Which biaxial strain in the (11-20) plane gives Ca2PI (R-3m) a minimum direct gap of 1.83 eV, within 0.01 eV? We address this with PBEsol calculations in CP2K 2026.2. Calculations are available only at -2.4, -1.6, -0.8 and 0 %.

At 0 %, the first calculation yields 1.88 eV.
Starting from the end of the range gives a value that exceeds the target. All remaining settings lie on one side. The next choice is -1.6 %, giving 1.78 eV.
A straight line through the last two runs reaches the target near -0.80 %. The nearest available setting is -0.8 %. It gives 1.83 eV.
This is within the tolerance, so no further run is needed.